Determination of the biaxial strain in the (001) plane at which Zr2HfTiSi4 (Pm) attains a specified volume per atom

At what biaxial strain in the (001) plane does the volume per atom of Zr2HfTiSi4 (Pm) reach 17.14 Å³, within 0.03 Å³? Calculations with PET-OMat-S in UPET 0.3.1 are used to answer this. Calculations are available at the following settings only: 0, +1, +2 and +3 %.

The initial run is made at 0 % and gives 16.94 Å³. Given that stretching a crystal usually gives it more volume, a value that is too low points towards +2 %. The run at that setting gives 17.34 Å³. Linear estimation from the last two runs suggests +1.0 %. Taking the nearest available setting, +1 %, one obtains 17.14 Å³. This falls within the tolerance of the target, so the search ends.